Which of 11 crystals that contain oxygen has a shear modulus of 29 GPa, within 2 GPa? The shear modulus is calculated for one candidate at a time with SevenNet-0 in SevenNet. Earlier calculations give the formation energy for every candidate, as the following table shows.

| candidate | structure | formation energy (eV/atom) |
|---|---|---|
| MgZn2CdO4 | I-42m | −1.641 |
| HfSnPb2O6 | P4/m | −2.021 |
| Cs2LuTa2O8 | P4/mmm | −2.518 |
| Li8TiGeO8 | Amm2 | −2.224 |
| HfO2 | rutile | −3.568 |
| ScZnAlO4 | R3m | −2.777 |
| K4TeO5 | P-1 | −1.485 |
| CaRuO3 | Cmcm | −1.823 |
| Zn3CdO4 | Cm | −1.335 |
| ZnPdO2 | Pmna | −0.863 |
| HfSiN2O | Cm | −1.842 |

Among crystals that contain oxygen, a higher formation energy has mostly gone together with a lower shear modulus in earlier results. The search uses this as a guide.

The first run is for HfSnPb2O6 and gives 78 GPa. Since the value is too high, the next crystal should have a higher formation energy. The choice is ZnPdO2, at −0.863 eV/atom, and it yields 28 GPa. This meets the target: ZnPdO2 gives 28 GPa. In all, two runs were needed.